## Searching crystals that contain niobium for a crystal with a wanted elastic constant C11

We search 12 crystals that contain niobium for one with an elastic constant C11 of 355 GPa (to within 10 GPa), calculating candidates one by one with MACE-MPA-0 in MACE. For each candidate, the volume per atom is already known from earlier calculations:

| candidate | structure | volume per atom (Å³) |
|---|---|---|
| NbRe2 | CdI2 type | 16.6 |
| Na3LiNb4N8 | R-3m | 12.0 |
| NbW4Si9Ge | I4mm | 13.9 |
| Nb3CN2 | R32 | 11.2 |
| NbW3C4 | P4/mmm | 10.8 |
| HfNbGe2O8 | I-4m2 | 11.7 |
| Ba2TiNbS6 | P-3m1 | 23.7 |
| NbPbO3 | cubic perovskite | 14.0 |
| Nb2W3C2N3 | P-6m2 | 10.4 |
| Zr2NbAl3N6 | P3m1 | 10.3 |
| Nb2Si3C5 | P3m1 | 12.0 |
| Nb2MnFe | P4/mmm | 14.4 |

Earlier results for crystals that contain niobium show that those with a larger volume per atom mostly have a lower elastic constant C11, which guides our choice among them.

The first candidate is Na3LiNb4N8, with an elastic constant C11 of 337 GPa. The value is too low, and HfNbGe2O8, having a smaller volume per atom of 11.7 Å³, is therefore examined. It gives 347 GPa. This crystal fits the search, and no further candidates need to be checked.